Mg2Zn3O5 (R3m): lattice parameter a against pressure

This run series determines the pressure at which the lattice parameter a of Mg2Zn3O5 (R3m) reaches 3.270 Å, within 0.003 Å. Each run is a PBE calculation in VASP. Calculations are restricted to the settings 0, 2, 4, 6 and 8 GPa.

The starting setting is 2 GPa. The calculated value there is 3.254 Å.

The value so far is too low. Since pressure usually shortens the lattice parameters, the next setting is taken from the side this points to. That setting is 0 GPa. It gives 3.271 Å.

This value lies within the tolerance. The search is complete after two runs.